The mean nearest-neighbour distance of crystals of space group C2/m that contain germanium and the search for a target value

This section asks which of 10 crystals of space group C2/m that contain germanium reaches a mean nearest-neighbour distance of 2.46 Å, to within 0.04 Å. Candidates are calculated one by one with PBEsol in VASP 6.6.1. Each candidate's mean atomic mass is already available. The values are given below.

```
candidate,mean atomic mass (u)
ZrGeO4,38
Ge8Se5S3,67
SiGe3,61
Ge5Sn2Te7,107
Ga2In2GeO8,44
Hf4SiGeN8,66
Sc2SiGeO7,28
BaNi2GeAs,80
Ge3SnO8,39
SrHfFe4Ge4,78
```

Earlier results for crystals of space group C2/m that contain germanium point to a relation between mean atomic mass and mean nearest-neighbour distance. A higher mean atomic mass mostly comes with a larger mean nearest-neighbour distance. The search is guided by this relation.

1. The first calculation is for Ge5Sn2Te7. It yields a mean nearest-neighbour distance of 2.95 Å.
2. Since the result lies above the target, a crystal with a lower mean atomic mass is taken next: BaNi2GeAs, at 80 u, which gives 2.52 Å.
3. A straight line through the last two results puts the target at a mean atomic mass of about 76 u. Of the crystals left, SrHfFe4Ge4 comes nearest (78 u) and gives 2.44 Å.

The result meets the target of 2.46 Å within the tolerance. This crystal is the one sought, and the search ends after three runs.